# Controlling the minimum direct gap of BN (Fmm2) with the strain along [001] under uniaxial stress

The question is at which strain along [001] under uniaxial stress the minimum direct gap of BN (Fmm2) reaches 3.95 eV, within 0.01 eV. I answered it with GFN1-xTB calculations in tblite. Calculations can only be done at -3, -2, -1 and 0 %.

At 0 %, the first calculation gives 3.85 eV. The first result, taken at the outermost setting, was under the target. The search can only move one way from there, so -1 % followed, giving 3.88 eV.

Linearly, the last two runs point to about -3.3 %. The nearest setting is -3 %, and the calculation there gives 3.95 eV. With this result inside the tolerance, the search is complete after three runs.

The table below lists every run from the steps above in chronological order.

```
strain (%)  minimum direct gap (eV)
0                              3.85
-1                             3.88
-3                             3.95
```